We seek the biaxial strain in its plane at which AlN (single layer) has an electron affinity of 2.17 eV (tolerance 0.02 eV). The electron affinity is calculated with PBE, using SIESTA. Only -1.6, -0.8, 0, +0.8 and +1.6 % may be used as settings for the runs.

Run 1 at 0 %: 2.31 eV. Since the result exceeds the target and one run gives no direction, we next try +0.8 % and obtain 2.41 eV.

A linear estimate from the last two runs puts the target near −1.12 %. We take the closest setting, −0.8 %, and obtain 2.22 eV. Right direction, but not far enough. The next run, at −1.6 %, gives 2.14 eV. Between the neighbouring settings −1.6 % and −0.8 % the result passes 2.17 eV, but neither comes within the tolerance. The best available is −1.6 %, giving 2.14 eV. Drawing a straight line between the two results, the target would be reached at about −1.30 %.